Steering the mean nearest-neighbour distance of Y2TaNbO8 (P2) with the pressure

This search looks for the pressure that gives Y2TaNbO8 (P2) a mean nearest-neighbour distance of 1.957 Å, within 0.001 Å. Each run is a calculation with PBEsol in Quantum ESPRESSO. The calculations could be run only at 0, 4, 8 and 12 GPa.

A first run at 4 GPa returns 1.965 Å. A known effect guides the next step: pressure usually brings the atoms closer together. The value so far is too high. So the search moves to 8 GPa. That run gives 1.957 Å. It lies within the tolerance of the target. No further run is needed.